Here the biaxial strain in the (11-20) plane is varied until the density of ZrMoN2 (P-3m1) comes to 8.04 g/cm³, allowing 0.02 g/cm³ either way. Each run is a PBE calculation in GPAW 26.7.0. The set of settings is fixed at 0, +1, +2 and +3 %, and runs outside that set are not possible.

A first run at +2 % comes out at 7.83 g/cm³. The value so far is too low. Since stretching a crystal usually lowers its density, the next setting to try is 0 %, which gives 8.04 g/cm³. That counts as a match for the target, and the search is finished after two runs.